The question is which share of S replaced by Se brings the band gap of GeSnS4 (I-4) to 1.540 eV, within 0.040 eV. Calculations with PBEsol in VASP answer it. The set of possible settings is limited to 0, 25, 50, 75 and 100 %.

First setting: 100 %. Result: 1.143 eV.

The first setting lay at the edge of the range. The resulting value was too low. The search could only continue in one direction. It continued with 75 %. The value there is 1.314 eV.

A straight line through the last two runs reaches the target near 42 %. The nearest available setting is 50 %. It gives 1.537 eV.

This is close enough to 1.540 eV. The search is complete.